To find the strain along the line at right angles to a shortest lattice vector under uniaxial stress that brings the band gap of W2Te3Se (single layer) to 1.126 eV (tolerance 0.007 eV), we ran a series of PBE calculations in VASP. Only the settings 0, +0.75, +1.5 and +3 % are accessible in the present set of runs.

Starting from 0 %, we obtain 1.162 eV. +0.75 % was tried next, because the first run, made at the end of the range of settings, gave a value that was too high and left candidates on one side only. It gave 1.128 eV. The result agrees with the target of 1.126 eV within the tolerance, so the search stopped here.